# Required biaxial strain in the (010) plane for a given mean nearest-neighbour distance of TiMo2 (Fmmm)

Goal: find the biaxial strain in the (010) plane that brings the mean nearest-neighbour distance of TiMo2 (Fmmm) to 2.717 Å within 0.002 Å, using PBE calculations in CP2K 2026.2. Runs are available only at 0, +0.5, +1 and +1.5 %.

Starting point: 0 %, with a result of 2.702 Å. Status: the value is too low. From physics, stretching a crystal usually moves its atoms apart. I therefore ran +0.5 % next, which returned 2.716 Å. That is within tolerance, so I stopped there.